### Biaxial strain in the (11-20) plane as a means of setting the band gap of ZnCdSeS (P3m1)

This section determines the biaxial strain in the (11-20) plane at which ZnCdSeS (P3m1) attains a band gap of 0.54 eV, within 0.02 eV, using PBEsol calculations carried out in GPAW. The crystal structures had been relaxed beforehand with r2SCAN. Calculations are available at -1.5, 0, +1.5 and +3 % and at no other settings.

Starting at +3 % gives a value of 0.35 eV. The first run was placed at one end of the range of settings, and its result came out too low. Only settings on one side are left to try, so the search moves to +1.5 %, which gives 0.53 eV. Since this falls within the tolerance, the search is complete.